Target minimum direct gap for In2AsP (Pm): search over biaxial strain in the (001) plane

At which biaxial strain in the (001) plane does the minimum direct gap of In2AsP (Pm) come to 0.68 eV, within 0.02 eV? Calculations with HSE06 in VASP are used to answer this. The crystal structures had been relaxed beforehand with r2SCAN. Calculations are available only at the following settings: 0, +0.8, +1.6 and +2.4 %.

The first run, at 0 %, gives 0.90 eV. The first run used the extreme setting at one end of the available range, and its value was already too high. Only settings on one side of it could therefore bring the value down, and the next run used +1.6 %, which gave 0.68 eV. This lies within the tolerance of the target value, and the search ends here.